The aim is a mean nearest-neighbour distance of 1.984 Å for TiWO4 (Cmmm), within 0.001 Å, by changing the biaxial strain in the (001) plane. Each setting was calculated with revPBE, using SIESTA 5.4.2. Keep in mind that we can only run the calculations at -1.5, -0.75, 0, +0.75 and +1.5 %, so the answer has to be one of those settings.

I started at 0 %, which gives 2.002 Å. The current result is too high, and stretching a crystal usually moves its atoms apart. Putting those two together, the next setting to try was −1.5 %. It gave 1.984 Å. This result is within the tolerance, which ends the search.